Which of 15 crystals that contain zinc has a band gap of 1.818 eV, within 0.100 eV? To answer this, we calculated the band gap of the candidates one at a time, with SCAN in VASP 6.6.1. The geometries entering these calculations come from an earlier relaxation with r2SCAN.

For each candidate we already had the mean atomic mass, as shown in the following table.

```json
[
  {"candidate": "Y3ZnAg2 (P-3m1)", "mean atomic mass (u)": 91.3},
  {"candidate": "ZnCd5Te6 (P31m)", "mean atomic mass (u)": 116.1},
  {"candidate": "Zn2CuPd (P4/mmm)", "mean atomic mass (u)": 75.2},
  {"candidate": "Zn3Pt3Sn2 (Pmm2)", "mean atomic mass (u)": 127.3},
  {"candidate": "ZnCdBi4O12 (Pm)", "mean atomic mass (u)": 67.0},
  {"candidate": "CaZn2O3 (I4/mmm)", "mean atomic mass (u)": 36.5},
  {"candidate": "ZnHgTeSe (P3m1)", "mean atomic mass (u)": 118.1},
  {"candidate": "MgZnCd2O4 (Cmc2_1)", "mean atomic mass (u)": 47.3},
  {"candidate": "ZnSe (wurtzite)", "mean atomic mass (u)": 72.2},
  {"candidate": "HfZn4SnO8 (P2/m)", "mean atomic mass (u)": 49.1},
  {"candidate": "Mg2Zn2SiGeO8 (Cm)", "mean atomic mass (u)": 29.1},
  {"candidate": "Zn2PbS3 (P-3m1)", "mean atomic mass (u)": 72.4},
  {"candidate": "MgZnAl4O8 (Cm)", "mean atomic mass (u)": 23.3},
  {"candidate": "MgZnO2 (I4_1/amd)", "mean atomic mass (u)": 30.4},
  {"candidate": "Zn7Te5SeS (Cm)", "mean atomic mass (u)": 86.2}
]
```

Among crystals that contain zinc, a higher mean atomic mass has generally gone together with a smaller band gap in earlier results, so the search was steered accordingly.

A first calculation, for Mg2Zn2SiGeO8, yielded a band gap of 3.328 eV. Since the value lay above the target, the next candidate was ZnSe, which has a higher mean atomic mass of 72.2 u, and its calculation returned 1.819 eV. The search therefore stopped with this crystal as the one being looked for.